Searching among crystals that contain cobalt for a target Young's modulus

We have 14 crystals that contain cobalt and want one with a Young's modulus of 369 GPa, give or take 10 GPa. The Young's modulus is obtained from MACE-MPA-0 calculations in MACE, for one candidate after another.

We already have the volume per atom for each candidate from previous calculations:

```
candidate            volume per atom (Å³)
FeCo3Si4 (R3)                       10.68
FeCoB2 (Amm2)                        7.80
AlCoCu (I4mm)                       11.82
Co3Bi2Te2 (C2/m)                    22.89
CoNi2B3 (C2/m)                       7.90
MgCo6Si6 (P6/mmm)                   11.94
CoIrRu2 (P-6m2)                     13.41
Al4CoNi (P4/nmm)                    15.05
MnCoRh6 (P-6m2)                     13.70
MgCoGeO4 (Imma)                     10.81
Co2Ag3 (R-3m)                       15.33
Mn3GaCo4 (I4_1/amd)                 11.90
Co2Cu (I4/mmm)                      11.34
Co3CuTe4 (P2/m)                     18.69
```

Among crystals that contain cobalt, a larger volume per atom has mostly gone together with a lower Young's modulus in earlier results, and we use this to choose. We calculate CoNi2B3 first and obtain 293 GPa. The result lies below the target. We therefore move to FeCoB2, with a smaller volume per atom of 7.80 Å³, and obtain 375 GPa. So this crystal is the answer, matching 369 GPa closely enough.